## Matching a wanted lattice parameter c in HfSeS (P-3m1) by changing the pressure

The task is to find the pressure at which HfSeS (P-3m1) has a lattice parameter c of 11.30 Å, within 0.04 Å. I use PBE+D3(BJ) calculations in VASP 6.6.1 for it. Keep in mind that the setup allows 0, 2, 4 and 8 GPa and nothing else.

My first run is at 0 GPa. It gives 11.84 Å.
The value so far is too high. Since pressure usually shortens the lattice parameters, I move to 4 GPa, which gives 11.32 Å.
That result is close enough to 11.30 Å, and the search ends after two runs.